The task is to find, among 11 films that contain bismuth, one whose ionisation energy is 4.547 eV within 0.040 eV. The ionisation energy comes from LAK calculations in VASP, run for one candidate at a time. Before these calculations, the structures had been relaxed with PBE. The table lists the band gap for each candidate, as obtained in earlier calculations.

```
candidate	crystal structure	film	band gap (eV)
LaBiS3(11-20)	P3m1	9.2 Å	2.450
NaBiO2(001)	C2/c	9.6 Å	2.354
Bi2Se3(001)	Pnma	22.9 Å	1.431
Bi2SeO2(101)	I4/mmm	3.7 Å	2.014
NaBiTeSe(11-20)	R3m	8.7 Å	1.659
Al3Ga3Bi2SbAs3(010)	Cm	12.8 Å	0.878
In2BiSb(11-20)	R3m	9.5 Å	0.605
TlBiSe2(11-20)	R-3m	10.8 Å	0.402
Al2BiAs(11-20)	P3m1	8.6 Å	1.315
NaBiSeS(11-20)	R3m	8.3 Å	2.104
BiSb(11-20)	R3m	6.7 Å	0.443
```

For films that contain bismuth, earlier results link a larger band gap to a higher ionisation energy in most cases. This is used to pick the next candidate.

1. For Bi2SeO2(101), the first candidate, the result is 5.275 eV.
2. To bring the value down, the next candidate has a smaller band gap: BiSb(11-20) (0.443 eV). The result is 4.662 eV.
3. The result is above the target, so I moved to a crystal with a smaller band gap, namely TlBiSe2(11-20) at 0.402 eV. It gives 4.579 eV.

That result is within the tolerance of the target, so this is the crystal the search was after.